For Zn3CdSe2S2 (Cmm2), the question is which biaxial strain in the (100) plane gives a minimum direct gap of 1.92 eV, to within 0.01 eV. It is answered with LAK calculations in VASP. Before the calculations, the structures were relaxed using PBE. The choice of setting is confined to 0, +0.8, +1.6 and +2.4 %.

The first run, at 0 %, gives 2.10 eV. Too high at the first, end-of-range setting. That leaves settings on one side only. The next, +0.8 %, gives 2.01 eV. By a linear estimate the target lies at about +1.60 %. The nearest setting is +1.6 %, and it returns 1.91 eV. This is within the tolerance, so the search ends.